Which of 14 crystals of two elements has a basal-plane phonon-limited resistivity at 300 K of 39 μΩ cm, within 1 μΩ cm? The basal-plane phonon-limited resistivity at 300 K is calculated with r2SCAN in the unnamed code, one candidate at a time.

For each candidate, the Drude plasma energy is known from earlier work. The table collects these results.

| candidate | structure | Drude plasma energy (eV) |
|---|---|---|
| Ta3Mo2 | I4/mmm | 7.1 |
| WMo2 | I4/mmm | 8.0 |
| MoSb | WC type | 4.3 |
| Ni4Mo | I4/m | 3.3 |
| PdTe2 | CdI2 type | 5.3 |
| NbRe2 | I4/mmm | 7.8 |
| TaN | P-62m | 3.3 |
| TaSi2 | I4/mmm | 5.9 |
| Ag3Sn | I4/mmm | 7.1 |
| PdSn | NiAs type | 7.3 |
| In3Pt2 | P-3m1 | 5.4 |
| PtRh3 | I4/mmm | 8.9 |
| ZrS | NiAs type | 3.7 |
| LaSi2 | I4_1/amd | 5.0 |

For crystals of two elements, a higher Drude plasma energy mostly goes with a lower basal-plane phonon-limited resistivity at 300 K. The search uses this trend to pick candidates.

1. The search begins with TaSi2, which gives a basal-plane phonon-limited resistivity at 300 K of 9 μΩ cm.
2. Too low. The next candidate should have a lower Drude plasma energy. Ni4Mo, at 3.3 eV, gives 39 μΩ cm.

This crystal meets the target of 39 μΩ cm. No more candidates need testing.